Problem: from 10 crystals that contain titanium, find a crystal with a Young's modulus of 224 GPa (tolerance 8 GPa). The Young's modulus is computed with MACE-MPA-0 in MACE 0.3.16 for one candidate at a time. Values of volume per atom, known from earlier calculations, are as follows for each candidate.

| candidate | structure | volume per atom (Å³) |
|---|---|---|
| Ti4Si3Ge | Fmmm | 14.9 |
| CaLa2TiO6 | P2_1/c | 13.8 |
| CaHfTiPbO6 | Pm | 13.4 |
| Ti6C5 | C2/m | 11.2 |
| TiNbCu4 | F-43m | 13.9 |
| TiMnSb2 | P-3m1 | 21.1 |
| Ti6NO2 | P-31m | 12.2 |
| Ti3Ta3Al2C4 | P-3m1 | 12.9 |
| TiCo4W | R-3m | 12.3 |
| TiMo3C3N | P3m1 | 10.4 |

For crystals that contain titanium, earlier results suggest that a larger volume per atom usually comes with a lower Young's modulus, so the choice follows that trend.

We start with Ti4Si3Ge, which gives 114 GPa.

The last value is too low. Choosing a smaller volume per atom leads to Ti6C5, with a volume per atom of 11.2 Å³, which gives 389 GPa.

The last two points, taken on a straight line, give about 13.4 Å³ as the volume per atom for the target. The nearest remaining crystal is CaHfTiPbO6, at 13.4 Å³, and it yields 124 GPa.

A linear estimate places the target near a volume per atom of 12.6 Å³. The next candidate is TiCo4W (12.3 Å³), the closest of those remaining, with a result of 221 GPa.

With a result this close to 224 GPa, this crystal is the one looked for, and the search is complete.